For SrZn2SbAs (P3m1), the share of As replaced by P is sought at which its lattice parameter c comes to 7.373 Å, within 0.003 Å, by means of PBEsol calculations performed with VASP 6.6.1. Calculations are available only at 0, 33.3, 66.7 and 100 %, so the answer can be given only in terms of these settings.

The first setting tried is 0 %, which gives 7.416 Å. With the first run at one end of the range producing a value that was too high, only settings lying on one side were left to examine. Of these, 33.3 % came next, and the result was 7.395 Å. A linear estimate from the two latest runs gives about 68 % for the target, and the nearest available setting, 66.7 %, produces 7.372 Å. This falls within the tolerance around the target of 7.373 Å, so the search closes after three runs.